Finding the strain along [100] under uniaxial stress that gives Sr2SnS4 (Ama2) the wanted transverse strain

At which strain along [100] under uniaxial stress does the transverse strain of Sr2SnS4 (Ama2) come to -0.65 %, within 0.07 %? Calculations with r2SCAN in VASP answer this. Runs can only be set up at the following settings: -2, -1, +1 and +2 %.

Starting at -2 %, the result is 0.74 %. So far the result is too high, and it is known that a crystal that is stretched in one direction usually shrinks across it. The search therefore continues with +1 % and obtains -0.33 %.

Taking a straight line through the last two points, the target falls at about +1.9 %. Running at the nearest setting, +2 %, gives -0.63 %. That is close enough to -0.65 % to lie within the tolerance, so the search stops after three runs.